We sought the biaxial strain in the (100) plane at which the density of ZrNbSiGe (Pmmm) reaches 6.770 g/cm³, within 0.008 g/cm³, using r2SCAN calculations in VASP. Runs can be carried out only at -1, -0.5, 0, +0.5 and +1 %, with no intermediate settings.

The first run, at +1 %, gives 6.693 g/cm³. It is known that stretching a crystal usually lowers its density. As the value reached so far is too low, the search moves to the side this points to, where 0 % gives 6.773 g/cm³. This value is within the tolerance, so the search ends after two runs. Interpolated between the runs, the setting giving precisely 6.770 g/cm³ lies at about +0.038 %.